Biaxial strain in the (001) plane as a handle on the minimum direct gap of HfSiGe2O8 (Pm)

Let's find, for HfSiGe2O8 (Pm), the biaxial strain in the (001) plane at which the minimum direct gap is 1.899 eV, allowing 0.008 eV either way. The calculations are done with PBEsol in the unnamed plane-wave code. Before guessing, remember that the setting can only be -1.6, -0.8, 0, +0.8 and +1.6 %, because those are the runs we are able to do.

The first run, at +0.8 %, gives 1.776 eV. Lower than we want. A single run can't show the direction, so we take 0 % next and get 1.810 eV. A linear estimate from the last two runs points to about -2.09 %. Taking the nearest available setting, -1.6 %, we get 1.903 eV. Here the result is inside the tolerance, and the search is done after three runs.